### Finding the pressure at which FeCo6Pt7 (P4/mmm) reaches a set mean nearest-neighbour distance

Question: at which pressure does the mean nearest-neighbour distance of FeCo6Pt7 (P4/mmm) reach 2.659 Å, within 0.002 Å? I answer it with PBE calculations in the unnamed code. My calculations are restricted to 0, 2.5, 5 and 10 GPa, so the answer has to come from those runs.

I start at 0 GPa, which gives 2.668 Å. Pressure usually brings the atoms closer together. With the current value too high, that points me to 5 GPa, and the run there gives 2.648 Å.

Taking the last two points as a straight line puts the target at roughly 2.3 GPa, so I go to 2.5 GPa, the nearest setting. It gives 2.658 Å. That is within the tolerance, so I stop here after three runs.